This entry tracks a search for the pressure that brings the lattice parameter c of H6C14SN2OF2 (P-1) to 11.37 Å, within 0.01 Å, using rVV10 calculations in VASP. Calculations are available only at the following settings: 0, 1, 2, 3 and 4 GPa.

Starting from 4 GPa, the first result is 11.26 Å.

The value so far is too low. Since pressure usually shortens the lattice parameters, the next setting to try is 2 GPa, which gives 11.37 Å. That meets the target within the tolerance, which ends the search after two runs.